## Which biaxial strain in the (0001) plane brings the mean nearest-neighbour distance of Na2PdC2 (P-3m1) to a set value?

You vary the biaxial strain in the (0001) plane for Na2PdC2 (P-3m1) until its mean nearest-neighbour distance comes to 1.989 Å within 0.002 Å. The calculations run in SIESTA 5.4.2 with WC. You can run the calculation only at -1.2, 0, +1.2 and +2.4 %.

You start at +1.2 % and obtain 1.978 Å. So far the result is too low. We know that stretching a crystal usually moves its atoms apart. This tells us which side to search, and the next run uses +2.4 %, which gives 1.990 Å. The value is within the tolerance, and the search ends after two runs.